# Target mean nearest-neighbour distance for Ag12Sn3Sb (Pmm2): search over the strain along [100] under uniaxial stress

The aim is to find the strain along [100] under uniaxial stress at which Ag12Sn3Sb (Pmm2) has a mean nearest-neighbour distance of 2.8663 Å, to within 0.0030 Å. Calculations use PBEsol in SIESTA. Calculations can be done at -4.5, -3, -1.5 and 0 % only.

The first run, at 0 %, gives 2.9232 Å. The current result is too high. It is known that stretching a crystal usually moves its atoms apart. This points to -3 %, which gives 2.8882 Å. From a straight line through the last two points, the target lies at about -4.9 %. The run at -4.5 % gives 2.8643 Å. The result meets the target of 2.8663 Å within the tolerance. The search ends after three runs.